The task is to find the biaxial strain in the (001) plane at which Zn3TeS2 (I-4m2) has a density of 4.98 g/cm³, to within 0.02 g/cm³. The calculations use r2SCAN in the unnamed plane-wave code. We can only run the calculation at the following settings: -4.5, -3, -1.5 and 0 %.

The starting run at 0 % comes out at 4.80 g/cm³. The value so far is too low. Since stretching a crystal usually lowers its density, the next run uses -1.5 %, which gives 4.87 g/cm³. From the last two runs, a straight line suggests -3.9 %. We take the nearest available setting, -4.5 %, and obtain 5.01 g/cm³. The runs at -4.5 % and -1.5 % enclose the target. The next one, at -3 %, gives 4.93 g/cm³. The target of 4.98 g/cm³ falls between the results for -4.5 % and -3 %, but both miss it by more than the tolerance. Of the two, -4.5 % is closer, giving 5.01 g/cm³. Interpolating linearly between them, we would reach 4.98 g/cm³ at about -3.9 %.